### Setting the mean nearest-neighbour distance of Ti6GaPb (P-6m2) by means of strain along [11-20] under uniaxial stress

This section looks for the strain along [11-20] under uniaxial stress that gives Ti6GaPb (P-6m2) a mean nearest-neighbour distance of 2.869 Å, within 0.002 Å. All runs use PBE in the unnamed plane-wave code. Calculations are available only at 0, +1, +2 and +3 %.

At 0 %, the first run gives 2.890 Å. A value that is too high came from the first run. That run used a setting at the end of the range. The remaining candidates all lie on one side. +2 % comes next. The result is 2.868 Å. The tolerance is met. The search took two runs in total. The runs interpolate to about +1.91 % for a value of exactly 2.869 Å.